**Finding the thickness of a hydrogen-capped film with (001) faces that gives Si (diamond) a chosen minimum direct gap**

For Si (diamond), we look for the thickness of a hydrogen-capped film with (001) faces at which the minimum direct gap equals 0.718 eV within 0.050 eV. Each run uses PBEsol in Quantum ESPRESSO. The setting must come from the list 5.4, 10.9, 16.3 and 21.7 Å, as these are the only values at which a run is possible.

The search opens with a run at 5.4 Å. It yields 1.933 eV. With the first run at the outermost setting and its value too high, all remaining settings lie on a single side. The calculation therefore continues with 10.9 Å, which yields 1.086 eV. We continue in the same direction, since the last step does not go far enough, and run at 21.7 Å. This gives 0.688 eV. This lies within the tolerance, and the search ends after three runs.